## Adjusting the biaxial strain in the (001) plane to set the mean nearest-neighbour distance of Ca4Al6O13 (I-43m)

The search concerned Ca4Al6O13 (I-43m): at which biaxial strain in the (001) plane would its mean nearest-neighbour distance be 1.873 Å, within 0.001 Å? It was carried out with PBE in VASP 6.6.1. Only the settings -3, -2, -1 and 0 % were open to calculation.

At -1 %, the first calculation yielded 1.879 Å. The value obtained so far was too high. Since stretching a crystal usually moves its atoms apart, the next run used -2 %, which gave 1.874 Å. With this value inside the tolerance, the search was complete after two runs.